Search over strain along [0001] under uniaxial stress for a prescribed mean nearest-neighbour distance of Li2Si (R-3m)

The aim here is to find the strain along [0001] under uniaxial stress for which Li2Si (R-3m) has a mean nearest-neighbour distance of 2.461 Å, to within 0.003 Å. Calculations were carried out with VASP 6.6.1 at the PBEsol level. Runs are available at -3, -2, -1 and 0 % and at no other settings.

At -1 %, the calculated value is 2.482 Å. The value obtained so far is too high. Since stretching a crystal usually moves its atoms apart, the next run was made at -2 %, which gives 2.469 Å. The last two values, joined by a straight line, point to about -2.6 %. Since -3 % is the closest available setting, it was used next and gives 2.456 Å. Although the target of 2.461 Å is bracketed by the results for the adjacent settings -3 % and -2 %, both lie outside the tolerance. Of the two, -3 % gives the closer value, 2.456 Å. Linear interpolation suggests that the target would be reached at roughly -2.6 %.